Sought is the biaxial strain in the (001) plane that brings the volume per atom of AlInSbAs (Pmm2) to 29.0 Å³, to within 0.1 Å³, as calculated with PET-MAD-S 1.6 in UPET 0.3.1. Runs can be done only at -1.2, 0, +1.2 and +2.4 %.

Starting at 0 %, the result is 28.7 Å³.

So far the result is too low, and stretching a crystal usually gives it more volume. This points to +1.2 % as the next setting. It gives 29.0 Å³.

The search therefore ends here, after two runs, with a result close enough to 29.0 Å³.